**Finding the biaxial strain in the (0001) plane that gives MgZnO2 (R-3m) a target mean nearest-neighbour distance**

This search asks at which biaxial strain in the (0001) plane the mean nearest-neighbour distance of MgZnO2 (R-3m) reaches 2.126 Å, within 0.002 Å. CHGNet 0.3.0 calculations in the chgnet package answer it. For this question, the data set offers runs at -2, -1, 0, +1 and +2 % and nowhere else.

Starting at 0 %, the calculation gives 2.135 Å. Because the value is too high and stretching a crystal usually moves its atoms apart, the search chooses -2 % next. That run returns 2.116 Å.

Drawing a straight line through the last two results, we expect the target at about -0.9 %. The run at -1 %, the nearest option, yields 2.126 Å. That matches the target of 2.126 Å within the tolerance, and the search ends after three runs.